Search over biaxial strain in the (0001) plane for InAg2Sn (P3m1), target mean nearest-neighbour distance 2.8902 Å within 0.0009 Å, using PBEsol in the unnamed code. Runs are possible only at -2, -1, 0, +1 and +2 %.

The first setting, 0 %, gives 2.8940 Å.

Too high. A second run at −2 % shows which way to go. It gives 2.9064 Å.

A straight line through the last two runs reaches the target near +0.6 %. The nearest available setting is +1 %, which gives 2.8906 Å.

That meets the target of 2.8902 Å within tolerance after three runs. Search complete.